The volume per atom of crystals of three elements and the search for a target value

This search looked for a crystal among 13 crystals of three elements with a volume per atom of 14.2 Å³, within 0.8 Å³. The volume per atom was computed one candidate at a time, with r2SCAN in VASP. Before the search began, the mean atomic mass of each candidate was known. It is given below.

```
candidate          mean atomic mass (u)
GaAg6Sb (Pmm2)                    104.8
NaAgAs (P6_3/mmc)                  68.6
LaLuSe3 (C2/m)                    110.2
AlIn2N3 (Cc)                       49.8
Al4GeO8 (C2/m)                     23.7
Ge2Sn5C3 (P3m1)                    77.5
YAlN2 (P3m1)                       36.0
GaIn3Sb4 (P-43m)                  112.7
InAuSb2 (P3m1)                    138.8
K2AuBi (F-43m)                    121.0
In6FeOs (Pmn2_1)                  116.9
MoSiC (I4mm)                       45.3
CuAg6Pt7 (Amm2)                   148.3
```

Since earlier results for crystals of three elements mostly paired a higher mean atomic mass with a larger volume per atom, this was used to decide which candidate to try. First, MoSiC was calculated, giving a volume per atom of 12.6 Å³. Because the result was too low, the search turned to a higher mean atomic mass. AlIn2N3, with a mean atomic mass of 49.8 u, gave 13.6 Å³. This identified the crystal that had been sought, so no more candidates were checked.